Choosing among films with (100) faces to match a set ionisation energy

Which of 12 films with (100) faces has an ionisation energy of 4.51 eV, to within 0.10 eV? Calculations with PBEsol in VASP, one candidate at a time, answer this.

The band gap of each candidate is already known from earlier calculations and is listed below.

```
candidate,crystal structure,film,band gap (eV)
Sc3Ga2N5(100),C2/m,9.0 Å,0.88
LiTaO3(100),Cmcm,9.9 Å,3.35
HfTiO4(100),Pmn2_1,7.8 Å,3.91
Hf2SO3(100),–,"10 Å, S at the surface",1.48
Ga2AsP(100),P-4m2,17.7 Å,0.80
Ti2O3(100),Pnma,3.9 Å,0.36
LiGaSeS(100),Pmn2_1,5.8 Å,1.94
Ga5As2P3(100),C2,13.1 Å,0.92
MgTa2O6(100),P4_2/mnm,4.7 Å,3.30
TaPO5(100),P4/nmm,6.5 Å,2.92
SiGe(100),Pmma,"9.8 Å, H-capped",0.99
GaInO3(100),C2/m,6.3 Å,1.96
```

Previous results for films with (100) faces point to a trend: a larger band gap mostly comes with a higher ionisation energy. The search follows this trend.

A first calculation, for HfTiO4(100), yields an ionisation energy of 7.43 eV. Since the value is too high, a crystal with a smaller band gap comes next. That is Hf2SO3(100), at 1.48 eV, and it yields 6.56 eV. This is above the target, so we move to a crystal with a smaller band gap, namely Ga2AsP(100) (0.80 eV), which gives 5.02 eV. The linear estimate from the last two results is a band gap of about 0.57 eV. The closest remaining candidate is Ti2O3(100), at 0.36 eV, which gives 4.49 eV. This is the crystal in question, found after four runs.